Goal: find among 13 crystals that contain molybdenum one with a longitudinal speed of sound of 8.339 km/s within 0.200 km/s. Candidates are calculated one after another using PET-OMAD-S in UPET. The volume per atom of each candidate is known from earlier calculations. The table below lists them.

<table>
<tr><th>candidate</th><th>volume per atom (Å³)</th></tr>
<tr><td>TiMoC2 (P4/mmm)</td><td>9.99</td></tr>
<tr><td>AlMoN2 (P4/mmm)</td><td>9.32</td></tr>
<tr><td>Zr2WMoSi4Ge4 (Pmc2_1)</td><td>15.41</td></tr>
<tr><td>TiCu6Mo (Pmm2)</td><td>12.42</td></tr>
<tr><td>CaMoSe4 (I4_1/a)</td><td>26.25</td></tr>
<tr><td>GaMo6Bi (Pm-3)</td><td>15.90</td></tr>
<tr><td>ZrTiMo2Si4 (Pm)</td><td>14.72</td></tr>
<tr><td>MoSiN2 (R-3m)</td><td>8.78</td></tr>
<tr><td>TiMo2N (P4/nmm)</td><td>12.49</td></tr>
<tr><td>WMo2Si6 (C222)</td><td>13.25</td></tr>
<tr><td>WMo2N3 (Cm)</td><td>9.85</td></tr>
<tr><td>Ta3WMo2 (Amm2)</td><td>16.45</td></tr>
<tr><td>AlWMo2 (P4_2/mmc)</td><td>14.99</td></tr>
</table>

Earlier results for crystals that contain molybdenum show a trend. Those with a larger volume per atom mostly have a lower longitudinal speed of sound. This guides the choice of the next candidate.

1. First: TiCu6Mo. Result: 5.346 km/s.
2. That is too low. Next comes a crystal with a smaller volume per atom: AlMoN2, at 9.32 Å³. It gives 8.146 km/s.

This crystal fits. The search is complete after two runs.